At which biaxial strain in the (001) plane does the mean nearest-neighbour distance of ZrHfTi2N4 (Cmmm) reach 2.227 Å, within 0.001 Å? Calculations with r2SCAN in VASP 6.6.1 answer this. Only the values 0, +1.5, +3 and +4.5 % can be sampled in the calculations.

The first run, at 0 %, gives 2.196 Å. The last value was too low. It is known that stretching a crystal usually moves its atoms apart. This points to +1.5 % as the next setting. The run gave 2.211 Å.

A linear estimate from the last two runs puts the target near +3.1 %. The closest setting is +3 %. It gives 2.219 Å. A straight line through the last two runs reaches the target at about +4.5 %. The nearest available setting is +4.5 %, which gives 2.226 Å. The result is within the tolerance, so the search stops. In total we made four runs.